The task is to find the biaxial strain in the (0001) plane at which Hf5CN4 (R-3m) has a volume per atom of 11.516 Å³, within 0.020 Å³. Each trial is an LDA calculation in VASP 6.6.1. The settings at which a run can be made are -1.5, -0.75, 0, +0.75 and +1.5 %, and none besides.

At -1.5 % the calculation gives 11.110 Å³. As the current value is too low and stretching a crystal usually gives it more volume, the search moves to 0 %. This gives 11.307 Å³. Drawing a straight line through the two most recent results, we expect the target near +1.59 %. We therefore run at +1.5 %, the closest setting to hand, and obtain 11.515 Å³. The target is reached at +1.5 %, where the value is 11.515 Å³, after three runs.